ScAlO3 (R3c): finding the strain along [0001] under uniaxial stress that gives a chosen density

I looked for the strain along [0001] under uniaxial stress at which ScAlO3 (R3c) has a density of 4.110 g/cm³, allowing 0.004 g/cm³ either way, and used SevenNet-l3i5+D3(BJ) in SevenNet for every run. The available settings are -3.6, -2.4, -1.2 and 0 %. No runs are possible between or beyond these values.

My first run was at 0 %. It gave 4.051 g/cm³.

The value so far is too low. Since stretching a crystal usually lowers its density, I moved to -1.2 %, which gave 4.080 g/cm³.

Drawing a straight line through the last two results, I expected the target near -2.4 %. The closest setting I could use was -2.4 %, which gave 4.110 g/cm³.

Since this lies within the tolerance, no further runs were needed. The search took three runs in total.